Target: a formation energy of −0.3823 eV/atom ± 0.0500 eV/atom, sought among 15 crystals that contain phosphorus. Each candidate is a separate PBEsol calculation in VASP 6.6.1.

For each candidate, the volume per atom is already known from earlier calculations and is given here.

| candidate | structure | volume per atom (Å³) |
|---|---|---|
| TaNbP2 | Imm2 | 15.503 |
| BPSe4 | I-4 | 22.323 |
| AlIn5PN5 | P3m1 | 15.980 |
| Ta3NbV2AsP5 | Cm | 14.951 |
| Hg3AsP | P-6m2 | 25.606 |
| GaBP2 | Cm | 15.313 |
| Ga2AsP | Pmc2_1 | 21.314 |
| Al3InAs2P2 | Pm | 22.811 |
| BSbP2 | P-4m2 | 17.654 |
| YPO4 | I4_1/amd | 11.857 |
| Al2AsP | Imm2 | 17.064 |
| Ga4SbAs2P | P-42m | 23.403 |
| SrZn2P2 | P-3m1 | 19.926 |
| Mg3Si2GeP6 | P31m | 21.552 |
| GaBP2 | P-4m2 | 15.467 |

Among crystals that contain phosphorus, a larger volume per atom has mostly gone with a higher formation energy in earlier results. The search used this as a guide. Starting with TaNbP2, the calculated formation energy is −1.0626 eV/atom. With the result too low, the next choice is SrZn2P2, which has a larger volume per atom (19.926 Å³). The calculation gives −0.7006 eV/atom. Taking the last two results as points on a straight line places the target at a volume per atom near 23.815 Å³. With 23.403 Å³, Ga4SbAs2P is the nearest remaining candidate. It gives −0.2495 eV/atom. Draw a straight line through the last two results. It reaches the target near a volume per atom of 22.379 Å³. The closest remaining candidate is BPSe4 (22.323 Å³), and it gives −0.0766 eV/atom. BPSe4 did not follow the expected tendency and moved away from the target, so volume per atom is only a partial guide. Further candidates follow. With the result too high, the next choice is Ga2AsP, which has a smaller volume per atom (21.314 Å³). The calculation gives −0.3457 eV/atom. The search ends with this crystal, whose result is within the tolerance.